**Screening crystals of space group Amm2 for one particular minimum optical phonon frequency**

Which of 16 crystals of space group Amm2 has a minimum optical phonon frequency of 234.4 cm⁻¹, within 6.0 cm⁻¹? The minimum optical phonon frequency is calculated with PET-OMat-S in UPET 0.3.1, one candidate at a time.

The following table shows the bulk modulus of each candidate. These values come from earlier calculations.

```
candidate,bulk modulus (GPa)
Fe5CoB6,256.0
TiMoSi3Ge,156.6
Ca2CuGe,41.0
Si2Ge3Sn2C,63.2
ZrHf3CN,174.7
TaMnB2,247.7
MnFeNi3Pd3,157.7
ZrTiPdSi3,124.6
Hf2Co4Si3Ge,179.6
ZrCo2SnH6,90.2
TiWSi2Ge2,148.2
Zn2Cd2TeSeS2,49.8
Ti3Mn3InP,132.3
TaNb2P3,191.1
Nb2VCN2,304.3
TaCr2WP4,198.0
```

The choice of candidates draws on a trend seen in crystals of space group Amm2. There, a higher bulk modulus mostly goes with a higher minimum optical phonon frequency. The first calculation is for TiMoSi3Ge. It yields 154.9 cm⁻¹. The result falls short. We turn to a crystal with a higher bulk modulus: Fe5CoB6, at 256.0 GPa. Its result is 161.5 cm⁻¹. This is below the target. A candidate with a higher bulk modulus should help, and Nb2VCN2 has one, at 304.3 GPa. Its result is 231.3 cm⁻¹. The result falls within the tolerance. This is the crystal the search set out to find.